Target: maximum atomic spin moment of 2.692 μB for MnCoNiPt (Pmmm), within 0.009 μB. Setting to vary: biaxial strain in the (001) plane. Calculations with LDA in FLEUR. Structures were relaxed beforehand with a different method, PBEsol. The available settings are -1.5, 0, +1.5 and +3 %. Nothing in between can be run.

At 0 % the value is 2.634 μB. Under the target. A second setting is needed, +1.5 %. Result is 2.697 μB. The result is within the tolerance. The search is finished after two runs. Interpolated: 2.692 μB exactly at about +1.38 %.